# Adjusting shear strain between [001] and [110] to reach a target mean nearest-neighbour distance in Ba2HfNbO6 (P4/mmm)

At which shear strain between [001] and [110] does the mean nearest-neighbour distance of Ba2HfNbO6 (P4/mmm) come to 2.248 Å, to within 0.001 Å? This question is addressed through MACE-MPA-0 calculations carried out in MACE 0.3.16. Runs are possible at 0, +2.25, +4.5 and +6.75 % and at no other settings.

The initial run was made at 0 % and produced 2.259 Å. The first run used the setting at one end of the range, and its value came out too high. That leaves only the settings on one side, so +2.25 % is tried next. It gives 2.253 Å. On a straight-line estimate through the last two results, the target lies at about +4.1 %. The next run was therefore made at +4.5 %, the nearest possible setting, and gave 2.248 Å. The result is within the tolerance, so no further runs are required.

All of the runs discussed in this section are collected below in chronological order.

```
strain (%)	mean nearest-neighbour distance (Å)
0	2.259
2.25	2.253
4.5	2.248
```